## Locating a wanted minimum direct gap among crystals of space group Cm that contain nitrogen

To find a minimum direct gap of 0.732 eV, within 0.090 eV, among 14 crystals of space group Cm that contain nitrogen, we evaluate the candidates one at a time with PBEsol in the unnamed code.

The known mean atomic mass of the candidates is collected in the following table.

| candidate | mean atomic mass (u) |
|---|---|
| YSc4InN6 | 39.0 |
| HfSiGeN4 | 47.9 |
| ScGa2B3N6 | 25.1 |
| Al2InBN4 | 29.5 |
| Sc3AlInN5 | 34.7 |
| TaNbN2 | 75.5 |
| Ga3InN4 | 47.5 |
| CuCNO | 26.4 |
| AlGa2BN4 | 29.2 |
| GaInN2 | 53.1 |
| AlGa2In3N6 | 49.6 |
| YSc2AlN4 | 32.7 |
| YGa3N4 | 44.3 |
| Sc3Ga2InN6 | 39.4 |

The search draws on a trend among crystals of space group Cm that contain nitrogen: in earlier results, those with a higher mean atomic mass mostly show a smaller minimum direct gap.

1. The first candidate is Al2InBN4, and its minimum direct gap is 1.789 eV.
2. The value lies above the target, and Ga3InN4, with a higher mean atomic mass of 47.5 u, comes next. The calculation yields 0.980 eV.
3. A linear estimate calls for a mean atomic mass of about 53.0 u. The nearest candidate still untried is GaInN2, at 53.1 u, and its result is 0.457 eV.
4. A straight line through the last two results puts the target at a mean atomic mass of about 50.2 u. Of the candidates left, AlGa2In3N6 comes nearest with 49.6 u, and it gives 0.681 eV.

This crystal fits the target of 0.732 eV, and the search concludes after four runs in total.